For MgCN2 (R-3m), find the pressure that gives a density of 2.81 g/cm³, to within 0.02 g/cm³. You compute each setting with r2SCAN in VASP 6.6.1. You can run the calculation only at 0, 4, 8, 12 and 16 GPa.

You start at 0 GPa and obtain 2.47 g/cm³. The current value is too low. From physics we know that pressure raises the density, so 4 GPa is the sensible next choice. It yields 2.57 g/cm³.

From a linear estimate, the target lies at about 13.6 GPa. You run the nearest setting, 12 GPa, which gives 2.73 g/cm³. Drawing a straight line through the last two results puts the target near 16.0 GPa. The run at 16 GPa, the nearest setting, gives 2.80 g/cm³. That meets the target within the tolerance. The search ends here, after four runs.